Band gap across crystals that contain gallium: locating a match

One candidate at a time, LDA calculations in VASP give the band gap of 13 crystals that contain gallium until one reaches 2.1 eV, within 0.1 eV. All crystals were relaxed with PBEsol first.

Candidates with their known mean atomic mass:

| candidate | structure | mean atomic mass (u) |
|---|---|---|
| AlGaCo2Cu2Ru2 | P4mm | 68 |
| GaNi4CuSe8 | F-43m | 71 |
| AlGaIn2O6 | R3 | 42 |
| Al6GaP7 | R3m | 32 |
| ScAlGa2O6 | Cm | 31 |
| GaIn6P7 | R3m | 70 |
| LiGaO2 | I4_1/amd | 27 |
| GaInTe5 | I-4 | 118 |
| AlGa2InSe6 | R3 | 76 |
| Al2Ga3InAs6 | Cm | 69 |
| GaInTeSe | Ima2 | 98 |
| GaIn3Te3S | P1 | 104 |
| AlGa2BiO6 | Cm | 47 |

Earlier results for crystals that contain gallium show that a higher mean atomic mass mostly goes with a smaller band gap. This guides the choice.

Starting with GaNi4CuSe8 gives 0.0 eV.

To bring the value up, the next candidate has a lower mean atomic mass: LiGaO2 (27 u). It returns 3.3 eV.

Linear estimate from the last two results: a mean atomic mass near 43 u. Of the remaining candidates, AlGaIn2O6, at 42 u, comes nearest. Result: 2.1 eV.

At 2.1 eV, AlGaIn2O6 is close enough to 2.1 eV. This took three runs in all.